The target was a band gap of 0.62 eV, within 0.03 eV, among 10 crystals that contain indium. Calculations used PBEsol in SIESTA, one candidate at a time. The geometries came from an earlier relaxation with r2SCAN.

Known values of the mean atomic mass for the candidates were as follows.

```
candidate       structure  mean atomic mass (u)
Al2Ga3InN6             Pm                  38.5
Y4InN5               R-3m                  54.0
Al3In5N8             P3m1                  47.9
AlIn3Sb3P            P3m1                  96.0
AlIn3B2N6              Cm                  39.8
Zn3InAs2P           P-6m2                  70.3
InAuS2               R-3m                  94.0
Al2Ga4In2As5N3         Pm                  61.2
GaInSb2               R3m                 107.0
Cr2In              I4/mmm                  72.9
```

Earlier data on crystals that contain indium linked a higher mean atomic mass with a smaller band gap in most cases. This relation, limited to crystals that contain indium, directed the search. Candidate 1, Al2Ga4In2As5N3, gave a band gap of 0.00 eV. The result lay below the target. The next candidate, Al2Ga3InN6, had a lower mean atomic mass (38.5 u) and gave 1.54 eV. A straight line through the two latest results set the target near a mean atomic mass of 52.1 u, so Y4InN5, at 54.0 u, was calculated next. It gave 0.63 eV. This was the crystal sought, and the search for 0.62 eV ended after three runs.